# Finding a crystal with a given density among crystals of space group R3m

I search 17 crystals of space group R3m for a density of 5.06 g/cm³, within 0.20 g/cm³, calculating each candidate in turn with PET-OMAD-S in UPET. For every candidate, the mean atomic mass is known in advance and given below.

| candidate | mean atomic mass (u) |
|---|---|
| HfTaC | 123.82 |
| TiCdBi2 | 144.56 |
| Sr3VPO8 | 36.37 |
| Si6SnPb | 61.80 |
| ZnHgS2 | 82.52 |
| Zn2TeS | 72.60 |
| InCuTeS | 84.51 |
| ZnCdSe2 | 83.93 |
| Si4SnC5 | 29.11 |
| Si9Sn5 | 60.45 |
| Al2Ga3Sb3P2 | 69.04 |
| Ga5As2PN2 | 55.74 |
| AgGaS2 | 60.43 |
| Zn3BeCd3Se7 | 78.23 |
| GeSnPCl | 64.44 |
| GePb2C | 124.76 |
| GaInBiAs | 117.11 |

In earlier results for crystals of space group R3m, the density was mostly higher when the mean atomic mass was higher. This guides the search.

I start with ZnHgS2, which gives 6.20 g/cm³. Too high, so I move to a lower mean atomic mass and pick Al2Ga3Sb3P2 (69.04 u). The result is 4.59 g/cm³. Drawing a straight line through the last two points, I expect the target near a mean atomic mass of 72.98 u. I take Zn2TeS, at 72.60 u the nearest one left, and get 5.13 g/cm³. The result lies within the tolerance, so this crystal is the one sought.